This section searches 10 crystals of space group I4_1/amd for a band gap of 2.718 eV, with a tolerance of 0.100 eV. The band gap of each candidate is computed in turn with VASP at the revTPSS level. Before the calculations, the structures were relaxed using r2SCAN. The following table gives the known mean atomic mass of every candidate.

\begin{tabular}{lr}
\hline
candidate & mean atomic mass (u) \\
\hline
Ta2CN & 96.98 \\
TiO2 & 26.62 \\
LaVO4 & 42.31 \\
WO2 & 71.95 \\
Sn & 118.71 \\
TaO2 & 70.98 \\
YVO4 & 33.97 \\
BiVO4 & 53.99 \\
ScVO4 & 26.65 \\
VO2 & 27.65 \\
\hline
\end{tabular}

The choice was guided by earlier results for crystals of space group I4_1/amd, in which a higher mean atomic mass mostly comes with a smaller band gap.

The first candidate is Sn, with a band gap of 0.000 eV. Since the value is too low, the next candidate should have a lower mean atomic mass. BiVO4 (53.99 u) is chosen and gives 2.664 eV. The search ends here, as this crystal fits the target. In total, two runs were made.